## Crystals that contain aluminium: a search by minimum direct gap

Which of 13 crystals that contain aluminium has a minimum direct gap of 1.288 eV, within 0.100 eV? I calculate the minimum direct gap with PBEsol in SIESTA, one candidate at a time. Before starting, I list the volume per atom of the candidates, which earlier calculations have already provided.

| candidate | volume per atom (Å³) |
|---|---|
| Al5As2P3 (R3m) | 21.646 |
| Y2AlGa2N5 (R-3m) | 11.248 |
| YAlO3 (R-3c) | 10.121 |
| ScAl2InN4 (Pm) | 12.580 |
| Al2InAs2P (Imm2) | 23.894 |
| AlInO3 (R3m) | 11.067 |
| Al2GaAsP2 (Imm2) | 21.421 |
| Al3CuAs2Te2 (P-4m2) | 25.311 |
| GaAlP2 (Cm) | 20.555 |
| ScAlGa2O6 (R-3) | 10.327 |
| ScAl3N4 (P-43m) | 11.447 |
| AlGa3Sb2P2 (Amm2) | 24.619 |
| Al2GaIn2N5 (R3m) | 12.752 |

Among crystals that contain aluminium, earlier results show that a larger volume per atom mostly comes with a smaller minimum direct gap. So I use the volume per atom to decide which candidate to try.

I begin the search with Al5As2P3 and obtain 2.147 eV. I need a lower value, so I go to a crystal with a larger volume per atom. For Al3CuAs2Te2, with 25.311 Å³, I get 0.849 eV. I draw a straight line through the last two points and read off a volume per atom of about 24.071 Å³. Among those left, Al2InAs2P (23.894 Å³) is nearest, and I get 1.351 eV. This is the crystal I was after, which ends the search.